Finding the share of N replaced by F at which NbN (NiAs type) has the desired density of states near the Fermi level

Calculations with HSE06, run in the unnamed code, are used to find the share of N replaced by F that gives NbN (NiAs type) a density of states near the Fermi level of 0.436 states/eV per atom within 0.010 states/eV per atom. Runs can be carried out at the following settings only: 0, 5.56, 12.5 and 25 %.

At 0 %, the first calculation yields 0.146 states/eV per atom. The first value, obtained at the extreme setting, falls short of the target. Only one side is left open, and the next run, with 12.5 %, gives 0.246 states/eV per atom. The last step did not go far enough. Continuing to 25 % gives 0.432 states/eV per atom. The target is 0.436 states/eV per atom, and this result falls within the tolerance. The search ends after three runs.